# Finding the strain along [001] under uniaxial stress that gives TiAlRu2 (P4/mmm) a chosen volume per atom

This section finds the strain along [001] under uniaxial stress at which TiAlRu2 (P4/mmm) has a volume per atom of 14.363 Å³, within 0.010 Å³. The runs use PBE in SIESTA 5.4.2. Runs are available only at 0, +1, +2 and +3 %.

The search starts at +3 %. This gives 14.399 Å³.

The result so far is too high. Since stretching a crystal usually gives it more volume, the next setting is +2 %. It gives 14.331 Å³. Neither +2 % nor +3 % reaches 14.363 Å³ within the tolerance, though the target lies between their results. These two settings are neighbours, so no setting fits. Of the two, +2 % is closer, with 14.331 Å³. A straight line through both results meets the target near +2.5 %.